This search looked for a crystal among 13 crystals that contain zinc whose volume per atom was 11.25 Å³ to within 0.10 Å³. Each candidate was calculated separately with PBE+U in VASP 6.6.1. Each candidate is listed below with its mean atomic mass, which was known before the search.

```
candidate             mean atomic mass (u)
MnZnGeO4 (Pnma)                         37
Zn2CrGaO5 (P6_3/mmc)                    37
Zn4FeO5 (P1)                            40
Mn11ZnO16 (C2)                          33
Sr2Zn5Fe2F18 (P-1)                      35
K3ZnFe2F9 (P4/mmm)                      31
Eu2ZnB6O12 (R-3)                        30
Nd2EuZn11 (Immm)                        83
Zn2InFeO5 (P6_3/mmc)                    42
MgZnFe10O16 (Cm)                        32
ZnCrCu2O4 (C222_1)                      39
MgZnO2 (P3m1)                           30
ZnCr4CuO8 (F-43m)                       33
```

Candidates were picked using a trend seen in earlier results for crystals that contain zinc, where those with a higher mean atomic mass mostly showed a larger volume per atom.

For the first candidate, Zn2InFeO5, the calculated volume per atom was 12.45 Å³.

Being too high, the value called for a crystal with a lower mean atomic mass. Sr2Zn5Fe2F18, at 35 u, was chosen and gave 13.28 Å³.

Against the rule of thumb, the value for Sr2Zn5Fe2F18 lay further from the target, so mean atomic mass was not all that counted. More candidates followed. Being too high, the value called for a crystal with a lower mean atomic mass. Eu2ZnB6O12, at 30 u, was chosen and gave 11.21 Å³.

This crystal met the tolerance, and the search ended with it. In total, three runs were made.